**Which of the crystals of space group P3m1 that contain arsenic reaches a chosen Young's modulus**

The task is to find, among 12 crystals of space group P3m1 that contain arsenic, a crystal with a Young's modulus of 102.34 GPa within 2.00 GPa. We use PET-MAD-S 1.6+D3(BJ) in UPET and treat the candidates one by one. The table below lists the mean nearest-neighbour distance for every candidate, taken from earlier calculations.

| candidate | mean nearest-neighbour distance (Å) |
|---|---|
| Ga6As5P | 2.417 |
| Al2BAsP2 | 2.216 |
| Al6As5P | 2.425 |
| Ga3As2P | 2.395 |
| AlGa2As3 | 2.441 |
| AlTlAsP | 2.489 |
| Al3Sb2As | 2.556 |
| AlInAsP | 2.466 |
| Al2InAsP2 | 2.395 |
| Al3As2P | 2.403 |
| In3As2P | 2.585 |
| TiAsCl | 2.489 |

The choice of the next candidate follows a trend seen in earlier results for crystals of space group P3m1 that contain arsenic: a larger mean nearest-neighbour distance mostly comes with a lower Young's modulus.

We begin with Al6As5P, which gives 104.41 GPa. We are above the target and move to AlGa2As3, whose mean nearest-neighbour distance of 2.441 Å is larger. This gives 101.40 GPa. Here the result agrees with the target of 102.34 GPa, which identifies this crystal as the one sought.